Pressure needed for a chosen mean nearest-neighbour distance in PbSe (CsCl type)

We look for the pressure at which PbSe (CsCl type) has a mean nearest-neighbour distance of 3.224 Å. A deviation of up to 0.007 Å is accepted. Each run is an SCAN calculation with VASP 6.6.1. The list of possible settings is fixed: 0, 2, 4 and 6 GPa. Runs at other settings are not possible.

At 6 GPa, the first calculation gives 3.150 Å. The search stands at a value that is too low. It is known that pressure usually brings the atoms closer together. Following that, the next setting is 2 GPa. It gives 3.207 Å. A linear estimate from the last two points puts the target near 0.8 GPa. We run 0 GPa, the closest setting. It gives 3.243 Å. No setting reaches the target of 3.224 Å. The results for 0 GPa and 2 GPa lie on either side of it. Neither is within the tolerance. The closest is 2 GPa, with 3.207 Å. A straight line between the two results reaches the target at about 1.1 GPa.

Here is the full list of runs. The order is the order in which they were made.

| pressure (GPa) | mean nearest-neighbour distance (Å) |
|---|---|
| 6 | 3.150 |
| 2 | 3.207 |
| 0 | 3.243 |